Adjustment of pressure toward a set minimum direct gap for Zr3HfO8 (C2/m)

The aim was to find the pressure at which the minimum direct gap of Zr3HfO8 (C2/m) reached 4.39 eV, within 0.01 eV. Calculations with r2SCAN in VASP were used. Runs were possible only at 0, 4, 8 and 16 GPa.

The first run, at 0 GPa, gave 4.19 eV.
Run 1, at the end of the range, fell short of the target. The search therefore continued on the one remaining side with 8 GPa, which gave 4.29 eV.
A straight line through the last two runs reached the target at about 16.0 GPa. The nearest available setting, 16 GPa, gave 4.39 eV.
The result fell inside the tolerance, so no further runs were made. The search took three runs.

The runs were carried out in the following order.

| pressure (GPa) | minimum direct gap (eV) |
|---|---|
| 0 | 4.19 |
| 8 | 4.29 |
| 16 | 4.39 |